### Thickness of a film with (001) faces and the minimum direct gap of Mg2ZnO3 (Immm)

The aim was to find the thickness of a film with (001) faces at which the minimum direct gap of Mg2ZnO3 (Immm) reached 1.45 eV, within 0.02 eV. Each run was a PBE calculation in GPAW. The calculations could be set up only at the following settings: 4.5, 9.1, 13.6 and 18.1 Å.

The search began at 18.1 Å, which gave 1.49 eV. Starting from an extreme setting gave a value that was too high. With every remaining setting on one side, 9.1 Å was tried next, and the result was 1.34 eV. Since the results at 9.1 Å and 18.1 Å were on either side of the target, 13.6 Å was tried next and gave 1.44 eV. This met the target within the tolerance. In all, three runs were made.